Which of 13 crystals of space group Imm2 has an effective hole mass of 0.388 mₑ, within 0.040 mₑ? We calculate the effective hole mass for one candidate at a time, with r2SCAN in VASP.

The band gap of every candidate is already known from earlier calculations. Here they are.

```
candidate	band gap (eV)
Mg7SeS6	3.62
YAl3InN5	1.91
MgCd2Te3	1.74
Zn2SiH2O5	3.81
Al3Ga2Sb5	1.12
Lu2Sc2Ga2InN7	1.45
LaSc3O6	4.14
GaIn2P3	1.27
AlGa2SbAs2	0.84
ZnCd2SeS2	1.58
Cd3TeSeS	0.95
Ga5SbAs2P2	0.84
ZnCd2S3	1.77
```

Among crystals of space group Imm2, a larger band gap mostly goes with a larger effective hole mass, according to earlier results. The search uses this to pick the next candidate.

For MgCd2Te3, the first candidate, the effective hole mass is 0.298 mₑ.

The result is below the target. We turn to a crystal with a larger band gap: YAl3InN5, at 1.91 eV. Its result is 0.492 mₑ.

That is too high. So the next crystal should have a smaller band gap. We pick ZnCd2S3, with 1.77 eV. It gives 0.371 mₑ.

This is the crystal the search was looking for.